# Finding a crystal with a wanted formation energy among crystals that contain bismuth

Which of 10 crystals that contain bismuth has a formation energy of -1.653 eV/atom, within 0.080 eV/atom? We calculate the formation energy for one candidate at a time with PBEsol in Quantum ESPRESSO 7.5.

Each candidate's mean nearest-neighbour distance, taken from earlier calculations:

| candidate | structure | mean nearest-neighbour distance (Å) |
|---|---|---|
| Na2VBiO6 | R3 | 1.994 |
| Tl3BiSe3 | R3m | 2.870 |
| WMoBiP3 | Cm | 2.405 |
| AlIn5Bi6 | P-4m2 | 3.084 |
| Ga3BiSbP | P3m1 | 2.522 |
| AlInBiP | R3m | 2.506 |
| Ba3Bi2O6 | I4/mmm | 2.314 |
| YBi | rock salt | 3.119 |
| GaBi | P4/nmm | 2.955 |
| TaVBi2O8 | P2/c | 1.874 |

Earlier results for crystals that contain bismuth link the two properties: a larger mean nearest-neighbour distance usually means a higher formation energy. We use this to choose. TaVBi2O8 is tried first. Its formation energy is -2.077 eV/atom. The result falls short of the target, so a larger mean nearest-neighbour distance is needed. Na2VBiO6 has 1.994 Å and gives -1.692 eV/atom. The target was -1.653 eV/atom, and this crystal meets it. We stop after two runs.